## Finding the pressure at which SrSnS3 (R3m) reaches a wanted mean nearest-neighbour distance

We look for the pressure at which SrSnS3 (R3m) has a mean nearest-neighbour distance of 2.7625 Å (to within 0.0030 Å), using rev-vdW-DF2 in CP2K. Runs can be performed at 0, 1.5, 3, 4.5 and 6 GPa, but not at any intermediate setting.

We start at 0 GPa, which gives 2.8001 Å. The result so far is too high. Since pressure usually brings the atoms closer together, we move to 1.5 GPa, which gives 2.7808 Å. A straight line through the last two runs reaches the target at about 2.9 GPa. The nearest available setting, 3 GPa, gives 2.7631 Å. The result falls within the tolerance, and no further runs are needed.